ScAlN2 (P-4m2): density as a function of pressure

Which pressure gives ScAlN2 (P-4m2) a density of 3.498 g/cm³? The tolerance is 0.004 g/cm³. Runs with LDA in GPAW settle this. Runs are available only at the following settings: 0, 1.5, 3 and 4.5 GPa.

The first run, at 0 GPa, gives 3.469 g/cm³.

It is known that pressure raises the density. The value reached so far is too low. The next run therefore uses 1.5 GPa. Its result is 3.498 g/cm³.

The tolerance is met. The search is complete after two runs.